Our task concerns TiSi2O6 (C2). We look for the biaxial strain in the (001) plane at which its minimum direct gap is 6.89 eV, within 0.01 eV. The calculations use PBE0 and run in VASP. The structures used here were not relaxed with the same method. They were relaxed beforehand with PBEsol. Keep in mind that only a few settings are available. They are -2.4, -1.6, -0.8 and 0 %.

The first run is at 0 %. It gives 6.86 eV. A result that is too low at the outermost setting leaves only one direction open. The subsequent run therefore used -1.6 %, for which the value was 6.94 eV.

A straight line through the two latest points crosses the target at roughly -0.60 %. So we go to -0.8 %, the nearest setting. This gives 6.90 eV. That is what we wanted. The target of 6.89 eV is reached within the tolerance, and the search ends after three runs.